Calculations with PBE in VASP were used to find at which biaxial strain in the (0001) plane the volume per atom of TiAl3C3 (P6_3/mmc) came to 10.74 Å³, within 0.03 Å³. Calculations could be carried out only at -2, -1, 0, +1 and +2 %.

Starting at 0 %, the calculation returned 11.07 Å³.

The value so far was too high. Since stretching a crystal usually gives it more volume, the next run used -1 %, which gave 10.92 Å³.

A linear estimate from the last two runs gave about -2.2 %, and the calculation was therefore made at -2 %, the nearest setting, yielding 10.76 Å³.

This met the tolerance, and the search stopped after three runs.